# SnPbBr4 (single layer): finding the right share of Br replaced by I for a target lattice parameter a

We want the lattice parameter a of SnPbBr4 (single layer) at 4.63 Å, within 0.01 Å, and need the share of Br replaced by I that gets us there. Method: PBE, program: VASP. The available settings are limited to 0, 50, 87.5 and 100 %, and the answer must be sought among these.

First run at 50 %: 4.52 Å. That is too low, and one run doesn't show which way to go, so we tried 100 % next. It gives 4.62 Å. Close enough to 4.63 Å, so we're done.